# Finding the share of Ga replaced by Al that gives GaAs (zinc blende) a chosen Poisson's ratio

We look for the share of Ga replaced by Al that brings the Poisson's ratio of GaAs (zinc blende) to 0.3094 within 0.0020, using MACE-MPA-0 in MACE. The set of possible settings consists of 0, 25, 50, 75 and 100 % and nothing in between.

The search begins at 0 %, which gives 0.2806.

The run at the extreme setting returns a value below the target. This leaves settings on one side only, and the next candidate there is 50 %. It yields 0.2996.

Through the last two results, a straight line hits the target near 76 %. At 75 %, the nearest setting we can use, we get 0.3096.

This matches the target 0.3094 within the tolerance, so no further run is needed. The search uses three runs.